Sought: the share of Si replaced by C that gives Si (P6_3/mmc) a bulk modulus of 357 GPa, within 30 GPa. All runs were made with r2SCAN in VASP 6.6.1. No settings other than 0, 25, 50, 75 and 100 % were considered in the calculations.

A first run is made at 75 %. It gives 288 GPa. The result lies below the target. To find the direction, a second run is performed at 25 %, which yields 136 GPa. By a linear estimate from the last two runs, the target lies at about 98 %. The run is made at the nearest available setting, 100 %, and gives 451 GPa. The closest result, 288 GPa, was obtained with 75 %, but it lies outside the tolerance, as does the result for the other neighbouring setting. Of the two settings, 75 % and 100 %, neither reaches 357 GPa, which lies between their results. Linear interpolation gives about 86 %.